# Matching a required transverse speed of sound within a set of crystals that contain caesium

Candidates: 11 crystals that contain caesium. Wanted: a transverse speed of sound of 1.74 km/s, allowing 0.02 km/s. Each is calculated in turn with PBEsol in CP2K.

Previously calculated volume per atom per candidate:

```
candidate           structure  volume per atom (Å³)
Cs5Sr2Bi3              I4/mmm                51.046
CsLiSe                 P4/nmm                28.905
CsKIBr                   P4mm                47.502
CsPbBr3      cubic perovskite                42.172
CsSrBr3      cubic perovskite                41.533
CsMo2BiO8               P-3m1                22.433
Cs2Cd2Br5Cl            I4/mmm                32.959
CsNbO3                   P4mm                17.981
CsSnBr3      cubic perovskite                39.820
CsLiI2                  P-3m1                39.229
CsCaBr3      cubic perovskite                36.253
```

In earlier results for crystals that contain caesium, a lower transverse speed of sound was mostly found together with a larger volume per atom. This steers the choice. Started with CsSnBr3. Its transverse speed of sound comes out at 1.50 km/s. Too low, so next a crystal with a smaller volume per atom: Cs2Cd2Br5Cl (volume per atom 32.959 Å³), which gives 1.75 km/s. Match found: this is the crystal that was looked for. Search closed.